# Finding the share of P replaced by As at which Al3GaB2P6 (Cm) reaches a chosen Young's modulus

This part asks at which share of P replaced by As the Young's modulus of Al3GaB2P6 (Cm) comes to 124.21 GPa, with a tolerance of 0.70 GPa. To answer this, calculations were run with PET-OMat-S in UPET 0.3.1. Calculations can only be carried out at the following settings: 16.7, 66.7, 83.3 and 100 %.

At 16.7 %, the first calculation gives 145.39 GPa.

Since the first result was too high and it came from the setting at the very end of the range, the search had to move in the only direction left. This led to 83.3 %, which gave 124.66 GPa. This meets the target of 124.21 GPa within the tolerance, and the search ends.